**Tuning the volume per atom of Li2TaSbO6 (R3) by biaxial strain in the (0001) plane**

Sought: the biaxial strain in the (0001) plane at which Li2TaSbO6 (R3) has a volume per atom of 10.023 Å³, within 0.010 Å³. Calculated with LDA in VASP 6.6.1. Runs are possible only at the following settings: -1, -0.5, 0, +0.5 and +1 %.

At 0 % the result is 10.154 Å³. So far the result is too high, and because stretching a crystal usually gives it more volume, the search moves to -0.5 %: 10.086 Å³.

A straight line through the last two runs reaches the target at about -0.96 %. The nearest available setting, -1 %, gives 10.020 Å³. This is within the tolerance. The search is complete after three runs.